I looked for a crystal among 8 crystals that contain tin whose band gap is 0.731 eV, allowing 0.080 eV either way, using r2SCAN in VASP on one candidate at a time. The crystal structures were relaxed beforehand with PBE, not with the method used here. Below are the candidates with their known mean atomic mass.

```
candidate           mean atomic mass (u)
Si4Ge3Sn (Cm)                      56.12
Ge13Sn (Cm)                        75.92
Si5Ge5Sn2 (P3m1)                   61.75
KScSn2O6 (Amm2)                    41.75
CaSn2PbO6 (P4/mmm)                 58.07
Si5Sn2Pb (Pm)                      73.13
Sr2TiSnO6 (R-3m)                   43.78
HfSnS4 (Imma)                      70.91
```

In earlier results for crystals that contain tin, the mean atomic mass and the band gap mostly move in opposite directions, with a higher mean atomic mass usually meaning a smaller band gap. This guides my choice.

For CaSn2PbO6, the first candidate, I get 1.986 eV.

That is too high, so I take a crystal with a higher mean atomic mass: Si5Sn2Pb, with 73.13 u. It gives 0.000 eV.

The last two results define a straight line that reaches the target at a mean atomic mass of about 67.59 u. Of the candidates not yet calculated, HfSnS4 (70.91 u) is closest, and its result is 0.686 eV.

The result is close enough to 0.731 eV, which makes this the crystal I was after.